The mean nearest-neighbour distance of Zn3HgSe4 (Pm) should come to 2.4600 Å, within 0.0007 Å. The biaxial strain in the (010) plane that achieves this is sought with PBEsol in VASP 6.6.1. At -1.5, -1, -0.5 and 0 % a run is possible, and at no other setting.

Run one: 0 %, giving 2.4641 Å. The value so far is too high. Since stretching a crystal usually moves its atoms apart, the next setting is -0.5 %. It gives 2.4596 Å. Here the search ends, since the result is within the tolerance.